Locating, among crystals of space group Im-3, a crystal of given maximum atomic spin moment

The question here is which of 13 crystals of space group Im-3 has a maximum atomic spin moment of 7.0 μB, to within 0.1 μB. I calculated the maximum atomic spin moment of the candidates one after another with PBE+U, using VASP 6.6.1. The following table gives the previously calculated volume per atom for each candidate.

```
candidate,volume per atom (Å³)
MgCr7O12,10.3
YCr3Co4O12,9.5
EuMn4P12,14.9
CaCr4Ni3O12,10.1
Mn4Ni3AuO12,10.1
SrMn4Co3O12,10.4
GdNi4As12,18.1
SrMn7O12,10.7
BaMn4Co3O12,10.6
SrCr3Fe4O12,10.7
BaMn4Zn3O12,10.6
CaMn4Co3O12,10.2
CaMn3Ir4O12,11.2
```

For crystals of space group Im-3, previous results indicate that the maximum atomic spin moment is mostly larger when the volume per atom is larger. This guided my selection. I began with SrMn7O12 and found a maximum atomic spin moment of 4.0 μB. Since the result is below the target, the next candidate was EuMn4P12, with a larger volume per atom of 14.9 Å³. This gave 6.7 μB. This is too low, so I turned to a crystal with a larger volume per atom: GdNi4As12, whose volume per atom is 18.1 Å³. It gave 7.0 μB. At 7.0 μB, the 7.0 μB target is met by GdNi4As12. In all, the search required three runs.